## Screening crystals of space group R-3m for a given transverse speed of sound

The aim is to find which of 10 crystals of space group R-3m has a transverse speed of sound of 1.78 km/s, within 0.09 km/s. The transverse speed of sound is calculated for one candidate at a time with optB88-vdW in CP2K.

The table below lists the volume per atom of each candidate, taken from earlier calculations.

```
candidate,volume per atom (Å³)
GeSnN2,13.670
HfGeN2,12.998
LiAlS2,16.042
ZrGeN2,13.347
CsLaTe2,43.626
LaTlSe2,32.688
CsBiS2,31.283
LaTlTe2,38.658
SiSn,28.191
LaTlS2,29.554
```

For crystals of space group R-3m, earlier results indicate that the transverse speed of sound is mostly lower when the volume per atom is larger. This rule guided the next choice.

The first calculation is for SiSn and gives 2.39 km/s. Since the value is too high, the next candidate should have a larger volume per atom. LaTlSe2 (32.688 Å³) is chosen and gives 1.81 km/s. This is the crystal being searched for, and the search ends after two runs.